Which of 15 crystals that contain magnesium has a band gap of 2.287 eV, within 0.100 eV? The band gap is calculated with rVV10 in VASP 6.6.1, one candidate at a time. The structures used here had earlier been relaxed with PBEsol.

Already available for each candidate is its mean atomic mass, as follows.

```
candidate,mean atomic mass (u)
Mg4Si2GeSnN8 (P1),28.55
Mg2SiSnN4 (Pc),31.43
Mg2HfTiO6 (P4mm),37.10
Mg2CdO3 (Immm),34.84
K2MgCl2F2 (I4/mmm),30.20
MgSc2S4 (spinel),34.64
MgZnSn2O6 (R3),42.31
MgZnSe2 (P6_3mc),61.91
MgF2 (rutile),20.77
MgS2 (R-3m),29.48
Mg2SiGeN4 (Pc),25.67
MgSc2Se4 (spinel),61.44
MgSc2O4 (spinel),25.46
MgAuPd6 (P4/mmm),107.47
SrMgHfTiO6 (Pmm2),43.43
```

Among crystals that contain magnesium, a higher mean atomic mass mostly goes with a smaller band gap, according to earlier results. The choice of candidate follows this.

Calculated first, MgZnSn2O6 gives a band gap of 1.920 eV. Too low, so the search moves to a lower mean atomic mass. Mg2CdO3, at 34.84 u, gives 1.748 eV. Against expectation, the value for Mg2CdO3 moves off target. Other factors besides mean atomic mass play a part, and the search goes on. Since the value is too low, Mg4Si2GeSnN8 follows, with its lower mean atomic mass of 28.55 u. The result is 2.704 eV. A linear estimate puts the target near a mean atomic mass of 31.29 u, so Mg2SiSnN4, the nearest remaining at 31.43 u, comes next. The result is 2.236 eV. This crystal is the one that was looked for, so the search ends here.